This section determines, by LAK calculations in VASP 6.6.1, the share of Te replaced by S that brings the band gap of WMoTe4 (single layer) to 1.19 eV with a tolerance of 0.03 eV. Structural relaxation was carried out separately, with PBE, before the present calculations were run. The set of permitted settings is limited to 0, 25, 50, 75 and 100 %, and any run must use one of these.

At 100 %, the starting point, the result is 1.87 eV.
The first run was made at one end of the range of settings, and its value came out too high. Only settings on one side of it therefore remain, so 50 % was run next, giving 1.40 eV.
On a linear estimate from the two most recent runs, the target lies near 28 %. A run at 25 %, the nearest available setting, gives 1.30 eV.
The change was in the right direction but too small. A run further along, at 0 %, gives 1.18 eV.
That lies within tolerance of the target of 1.19 eV, and the search stops after four runs.